Search over strain along [1-100] under uniaxial stress for a target mean nearest-neighbour distance in Si3N4 (P6_3/m)

Goal: find the strain along [1-100] under uniaxial stress at which Si3N4 (P6_3/m) has a mean nearest-neighbour distance of 1.747 Å within 0.001 Å, using PBE calculations in VASP. At settings other than -1, 0, +1 and +2 %, no runs can be done.

With +2 % as the starting point, the value is 1.749 Å. Next is 0 %, chosen because stretching a crystal usually moves its atoms apart and the value so far is too high. It gives 1.744 Å. Drawing a straight line through the last two points puts the target near +1.2 %, so +1 % comes next and gives 1.747 Å. The target of 1.747 Å is met within the tolerance, and the search is complete after three runs.